It was to be found at which share of O replaced by S the band gap of Li3AlGa2O6 (C2/m) comes to 1.371 eV, within 0.060 eV. For this, calculations were run with WC in SIESTA. Only 0, 16.7, 50, 83.3 and 100 % are available as settings for these runs.

The search was started at 0 %, where 4.259 eV was obtained. Since the first run already used an extreme setting and its value came out too high, the search could only continue in one direction. The next run was made at 16.7 %, which gave 2.938 eV. From a straight line through the last two runs, the target is expected at about 37 %. The closest available setting is 50 %, and it gave 2.286 eV. A straight line through the last two results gives about 97 % for the target. The nearest available setting is 100 %, which gave 1.346 eV. The tolerance is met by this value, so the search was concluded.